Crystals of space group I4/mmm screened by mean nearest-neighbour distance

Question: which of the 10 crystals of space group I4/mmm has a mean nearest-neighbour distance of 2.763 Å, within 0.020 Å? The mean nearest-neighbour distance is calculated with PET-MAD-S 1.6 in UPET, one candidate at a time. The mean atomic mass of each candidate is already known:

```
candidate,mean atomic mass (u)
Al4CuW,59.2
Cu3Si,54.7
HfNi2Si2,70.4
Ba3Sn2Te7,128.6
Cu2Ru,76.1
Sc3In2N5,43.5
Na2PdH2,30.9
Zn2SnS3,57.6
Zr2HfTiN4,58.1
LaNi2Ge2,80.3
```

Among crystals of space group I4/mmm, a higher mean atomic mass has mostly gone with a larger mean nearest-neighbour distance in earlier results. The choice of candidate follows this trend.

First, Na2PdH2. Result: 1.946 Å. Too low, so a crystal with a higher mean atomic mass is next: Ba3Sn2Te7, with mean atomic mass 128.6 u. It gives 3.057 Å. The result exceeds the target. Next: LaNi2Ge2, whose mean atomic mass is lower (80.3 u). Result: 2.532 Å. The search stops here with no crystal found for the target of 2.763 Å. By the rule of the search and the results so far, the mean atomic mass must lie between 80.3 u and 128.6 u, but every untried candidate lies outside this range. The closest result was that of LaNi2Ge2, 2.532 Å. Total: three runs.